The task is to pick out, from 9 crystals that contain niobium, one with an effective electron mass of 0.668 mₑ within 0.100 mₑ. The candidates are calculated singly with LAK in VASP. All geometries come from an earlier relaxation with PBE. From previous calculations we know the band gap for every candidate. Here they are:

```
candidate   structure  band gap (eV)
Y2TaNbO8           C2            4.2
Li2TaNbO6          C2            4.3
Lu2TaNbO8          C2            4.1
NbTl6AsSe8      P-43m            1.4
TaNbAl2O8         I-4            3.6
ScNbO4           Cmmm            2.6
Na2TaNbS6          R3            1.3
NaLiTaNbO6         R3            3.8
Sc2TaNbO8          C2            3.9
```

We lean on earlier results for crystals that contain niobium, in which a larger band gap mostly goes together with a larger effective electron mass.

The search opens with Sc2TaNbO8. Its effective electron mass is 2.278 mₑ. The result is above the target, so the next pick has a smaller band gap. That is ScNbO4, with 2.6 eV, and it gives 0.890 mₑ. The value is too high, so we went for NbTl6AsSe8, which has a smaller band gap of 1.4 eV. It gives 0.452 mₑ. We are stopping the search at this point. Based on what we have computed and on the rule we followed, the wanted band gap lies somewhere between 1.4 eV and 2.6 eV. None of the candidates still untried sits in that interval. For the record, NbTl6AsSe8's value of 0.452 mₑ was the closest we got.